### Finding the share of N replaced by C that gives TaNbAl2N4O2 (P1) a chosen lattice parameter c

We want the lattice parameter c of TaNbAl2N4O2 (P1) to come to 5.871 Å, within 0.002 Å, and ask which share of N replaced by C achieves this. The answer comes from PBE calculations in the unnamed plane-wave code. Only the settings 0, 6.25, 12.5 and 25 % are open to calculation, and no values in between can be tried.

The search opens with a run at 0 %, which gives 5.841 Å. An extreme setting was used first, and it produced a value below what we want. The search can only go one way from there. The next run, with 12.5 %, gives 5.857 Å. The last two points, joined by a straight line, reach the target at about 23.4 %. At 25 %, the nearest setting, the result is 5.871 Å. This meets the tolerance, and no further runs are needed.